Finding the strain along [100] under uniaxial stress that gives AlMo (Cmmm) a chosen volume per atom

The task is to find the strain along [100] under uniaxial stress at which AlMo (Cmmm) has a volume per atom of 15.161 Å³, give or take 0.008 Å³. We use r2SCAN in GPAW and try one setting after another. Only 0, +1.5, +3 and +4.5 % are available as settings for the runs, and any answer must be chosen from among them.

At +1.5 %, the starting point of the search, the result is 15.233 Å³.

Since the result so far is too high and since stretching a crystal usually gives it more volume, the sensible next step is 0 %. Running it gives 15.165 Å³. The result lies within the tolerance, which means the search is finished. Reaching 15.161 Å³ took two runs.